The target was a mean nearest-neighbour distance of 2.237 Å for Nb2CN (P4/mmm), with a tolerance of 0.001 Å, and the setting to find was the strain along [100] under uniaxial stress. All runs used PET-OMat-S in UPET 0.3.1. The calculations could only be run at 0, +1.5, +3 and +4.5 %.

At 0 %, the first result was 2.241 Å.

The result from the first run, made at an end setting, was too high. Because no setting existed past that end, the search could only continue in one direction, and +1.5 % gave 2.237 Å.

The result was within the tolerance, which ended the search after two runs.